### Finding the strain along [1-100] under uniaxial stress at which GaSe (R3m) reaches a chosen volume per atom

Calculations with rVV10 in the unnamed code are used to find out which strain along [1-100] under uniaxial stress brings the volume per atom of GaSe (R3m) to 25.756 Å³, to within 0.030 Å³. No settings other than -2, -1, 0, +1 and +2 % can be used in the calculations.

The value at +2 %, the first setting tried, is 25.880 Å³.

At this stage the value is too high. Since stretching a crystal usually gives it more volume, the search moved to +1 %, and the calculation there gave 25.753 Å³.

This is within the tolerance of the target, so the search ends here.

Interpolation between the runs gives about +1.02 % as the setting for exactly 25.756 Å³.